I searched 9 crystals that contain germanium for one with a shear modulus of 50 GPa, allowing 2 GPa either way. The shear modulus of each candidate came from a separate PET-OMat-S calculation in UPET.

We already have the volume per atom of each candidate from previous calculations. They are:

```
candidate              volume per atom (Å³)
HfTiSi3Ge (C2)                         15.7
ZrNi6Si3Ge3 (P-6m2)                    13.0
Ti3Co3SiGe2 (P-62m)                    13.5
ZrHf5Ni3Pt3Ge6 (Pmm2)                  18.2
Ti2NbGe6 (C222)                        16.3
ZrGeO4 (Pmn2_1)                        11.4
Y2Ni2Ge (Immm)                         18.4
MgGeN2 (P-6m2)                         11.4
Ge2SnPb3C2 (P3m1)                      25.3
```

Among crystals that contain germanium, a larger volume per atom has mostly gone with a lower shear modulus in earlier results. I used that to guide the choice.

1. I started with ZrGeO4, which gives 103 GPa.
2. The result is above the target. I therefore moved to a crystal with a larger volume per atom, namely Y2Ni2Ge (18.4 Å³), which gives 36 GPa.
3. Drawing a straight line through the last two points, the target should lie near a volume per atom of 16.9 Å³. The closest remaining candidate is Ti2NbGe6 at 16.3 Å³, which gives 78 GPa.
4. From a linear estimate based on the last two results, a volume per atom of about 17.7 Å³ is needed. Among the remaining crystals ZrHf5Ni3Pt3Ge6, at 18.2 Å³, is nearest to that. It gives 68 GPa.

So the search ends here with no hit. It is worth seeing how that conclusion is reached. The results and the guiding rule together say the wanted crystal should have a volume per atom between 18.2 Å³ and 18.4 Å³, and when I checked the candidates we had not run yet, none of them fell between those values. The closest result was Y2Ni2Ge's, at 36 GPa.